To find the pressure at which Al4CuPt (P4/mmm) had a lattice parameter c of 5.7428 Å, within 0.0030 Å, a series of PBE calculations was run in GPAW. The calculations were restricted to the settings 0, 2, 4 and 6 GPa, and no other values were accessible.

A first run was made at 0 GPa and gave 5.7606 Å. At this stage the result was too high. It is known that pressure usually shortens the lattice parameters, so the search moved to 2 GPa. There the value was 5.7433 Å. This met the target within the tolerance, which concluded the search.